At which share of W replaced by Nb does the lattice parameter b of W2SeS3 (single layer) reach 5.57 Å, to within 0.02 Å? Calculations with PET-OMat-S in UPET 0.3.1 are used to find out. Only the settings 0, 25, 50, 75 and 100 % are available for calculation.

Starting at 75 %, we obtain 5.80 Å. This is above the target. With only one result, the direction is not yet known, so a second run at 100 % is needed. It yields 5.88 Å. Drawing a straight line through the last two results, we expect the target at about 3 %. The nearest setting we can use is 0 %. It gives 5.57 Å. The value lies inside the tolerance, so the search finishes with three runs.